The aim is to find, among 13 crystals that contain silicon, one with a minimum direct gap of 3.3 eV, within 0.1 eV. Candidates are calculated one by one with PBE in PySCF. Known values of mean atomic mass for the candidates:

```
candidate,structure,mean atomic mass (u)
Si4GePbN8,I-4,36
Si3SnC4,P3m1,31
SiC,wurtzite,20
SnSiO4,Cmmm,35
TiSi4GeN8,I-4,25
SiGe,Pm,50
SiGeN2O,Cm,29
HfSi2SnO8,I-4m2,40
HfSi7C8,P3m1,29
Si14GeSn,P-42m,37
SiGe,Cm,50
Si3Ge7,R3m,59
Si3GeO8,P2/m,24
```

The choice follows a trend seen in earlier results for crystals that contain silicon: where the mean atomic mass is higher, the minimum direct gap is mostly smaller.

1. First calculated: SnSiO4, at 1.6 eV.
2. Since the value is below the target, a candidate with a lower mean atomic mass follows: SiC, at 20 u. Result: 4.0 eV.
3. A straight line through the last two results puts the target at a mean atomic mass of about 24 u. Of the remaining candidates, Si3GeO8 comes nearest, with 24 u. It gives 3.2 eV.

It matches the target of 3.3 eV. Search complete after three runs.